## Finding the biaxial strain in the (001) plane at which Mo (bcc) reaches a given mean nearest-neighbour distance

The question was which biaxial strain in the (001) plane gave Mo (bcc) a mean nearest-neighbour distance of 2.714 Å, within 0.002 Å. It was answered with calculations using PBEsol in the unnamed plane-wave code. Only the settings -1.6, -0.8, 0, +0.8 and +1.6 % were available for the runs.

A first calculation was made at -1.6 %. The result was 2.691 Å. At this point the result was too low. It is known that stretching a crystal usually moves its atoms apart. The search therefore moved to 0 %, which gave 2.710 Å. Since the last step had not gone far enough, the next run went on to +0.8 %. It gave 2.720 Å. No setting satisfied the tolerance. The results for the neighbouring settings 0 % and +0.8 % enclosed the target of 2.714 Å, and the closer one was for 0 %, at 2.710 Å. A straight line through both results crossed the target at about +0.32 %.